### Search over pressure for the lattice parameter a of Te (P3_121)

Looking for the pressure that gives Te (P3_121) a lattice parameter a of 4.1936 Å (within 0.0200 Å). Using PBE+D3(BJ) in VASP. We can compute at 0, 2, 4 and 8 GPa and at no other settings.

Started at 0 GPa. Result: 4.3099 Å. So far the value is too high. We know that pressure usually shortens the lattice parameters. That points to 2 GPa, which gives 4.2047 Å. Close enough to 4.1936 Å. Search done after two runs.